This entry searches for the biaxial strain in the (001) plane at which LaAlO3 (cubic perovskite) has a strain normal to the plane of 1.561 %, within 0.200 %. All runs use PBE in VASP. Runs are available only at -2, -1, +1 and +2 %.

The first run is at −1 %. It gives 0.776 %. The value is too low, and a crystal that is stretched in a plane usually gets thinner across it. So −2 % comes next. It gives 1.587 %.

This meets the target of 1.561 %. No further runs. An interpolation between the runs puts exactly 1.561 % at about −1.97 %.